**The volume per atom of CaCO3 (Pnma) as a function of biaxial strain in the (001) plane: locating the target**

For CaCO3 (Pnma), we are looking for the biaxial strain in the (001) plane that gives a volume per atom of 12.38 Å³ within 0.01 Å³. Each run is a PBEsol calculation in Quantum ESPRESSO 7.5. The available settings are -1.6, -0.8, 0, +0.8 and +1.6 %, and nothing in between can be run.

The first run, at -1.6 %, gives 12.21 Å³.

Our current value is too low, and stretching a crystal usually gives it more volume. That tells us which side to search, so the next setting was -0.8 %, giving 12.26 Å³.

The linear estimate from the two most recent runs is about +1.12 %, so we went to the nearest available setting, +0.8 %. That gives 12.34 Å³.

From the last two points, a straight line hits the target at roughly +1.60 %. The closest setting on offer is +1.6 %, with a result of 12.38 Å³.

This is close enough to the target of 12.38 Å³, and we stop after four runs.

For reference, the full set of runs follows in the order they were carried out.

| strain (%) | volume per atom (Å³) |
|---|---|
| -1.6 | 12.21 |
| -0.8 | 12.26 |
| 0.8 | 12.34 |
| 1.6 | 12.38 |